## Finding a crystal with a target formation energy among crystals that contain yttrium

In this example we have 16 crystals that contain yttrium and want to find one whose formation energy is -2.005 eV/atom, within 0.100 eV/atom. The formation energy is calculated for one candidate at a time, using PBE in VASP. For each candidate we also know the volume per atom from previous calculations. These values are collected in the following table.

<table>
<tr><th>candidate</th><th>structure</th><th>volume per atom (Å³)</th></tr>
<tr><td>La2YScO6</td><td>Pm</td><td>16.8</td></tr>
<tr><td>BaLi2YO5</td><td>P4/mmm</td><td>12.4</td></tr>
<tr><td>YCrO3</td><td>R-3c</td><td>11.1</td></tr>
<tr><td>LaYRu4P4</td><td>C2/m</td><td>16.4</td></tr>
<tr><td>NaYZnN2</td><td>I4mm</td><td>15.5</td></tr>
<tr><td>Y2Sc2GaN5</td><td>R3m</td><td>12.4</td></tr>
<tr><td>Lu2YFe</td><td>Pnma</td><td>24.2</td></tr>
<tr><td>La3YN4</td><td>Pm-3m</td><td>17.8</td></tr>
<tr><td>YTiO3</td><td>P3m1</td><td>12.1</td></tr>
<tr><td>CsYTi2O6</td><td>P4/mmm</td><td>12.5</td></tr>
<tr><td>YV4Si2</td><td>P4_2/mnm</td><td>15.9</td></tr>
<tr><td>YH3O3</td><td>P6_3/m</td><td>8.8</td></tr>
<tr><td>Y3Sc2InN6</td><td>P3m1</td><td>13.4</td></tr>
<tr><td>Y12InCo6</td><td>Im-3</td><td>23.9</td></tr>
<tr><td>Y2InN3</td><td>C2/m</td><td>14.2</td></tr>
<tr><td>CaYGaO4</td><td>I4mm</td><td>12.3</td></tr>
</table>

For crystals that contain yttrium, earlier results suggest that a larger volume per atom usually goes together with a higher formation energy. This gives us a useful hint about which candidate to try next.

A first calculation for La3YN4 gives -1.366 eV/atom. This is too high, so we next try a crystal with a smaller volume per atom: NaYZnN2, whose volume per atom is 15.5 Å³. It gives -0.563 eV/atom. With NaYZnN2, the value went the wrong way, so the volume per atom cannot be the only thing that counts. The search goes on. Since the result is too high, the next candidate should have a smaller volume per atom. YH3O3, at 8.8 Å³, gives -1.954 eV/atom. Since this result falls within the tolerance, we have found the crystal that matches -2.005 eV/atom, after three runs.